This exercise looks for a transverse speed of sound of 2.23 km/s, within 0.05 km/s, among 17 crystals that contain silver. Candidates are run one after the other with MACE-MPA-0 in MACE. The mean atomic mass of every candidate is already known and is listed below.

| candidate | structure | mean atomic mass (u) |
|---|---|---|
| Al3NiAg | R3m | 50 |
| CoCu2Ag | C2/m | 73 |
| CuAgSb2Se4 | Pmn2_1 | 91 |
| MgAgP | Pnma | 54 |
| FeCo2Ni4Ag | Pmm2 | 65 |
| NiCuAg4Sb2 | Pmm2 | 100 |
| In4AgAu3O8 | Imm2 | 80 |
| NiCu2Ag | R3m | 73 |
| Al3CoAg2 | P3m1 | 59 |
| Ag4TeSe5 | I4/m | 95 |
| Al2CuAgS4 | I-4 | 44 |
| AlCuAgPt | Pmmm | 98 |
| CuAgIBr | R3m | 95 |
| CoAgRu2 | Pmmm | 92 |
| Ni4CuAg7Sn4 | Pm | 96 |
| MnAgPtPb | F-43m | 141 |
| Cd2AgCCl | P4/mmm | 76 |

Within crystals that contain silver, earlier results show that the transverse speed of sound is mostly lower when the mean atomic mass is higher. Candidates are chosen with this in mind.

For Cd2AgCCl, the first candidate, the calculation gives 1.86 km/s. We need a higher value and therefore a lower mean atomic mass. The next candidate, Al3CoAg2 (59 u), yields 2.41 km/s. The last two results, joined by a straight line, point to a mean atomic mass near 65 u. Running FeCo2Ni4Ag, whose mean atomic mass of 65 u is the nearest among those left, gives 3.01 km/s. With FeCo2Ni4Ag the result got worse, contrary to the rule of thumb. This shows that the mean atomic mass is only a rough guide. We continue. We need a lower value and therefore a higher mean atomic mass. The next candidate, CoCu2Ag (73 u), yields 2.25 km/s. With this result the target of 2.23 km/s is met, and the search among the crystals is complete.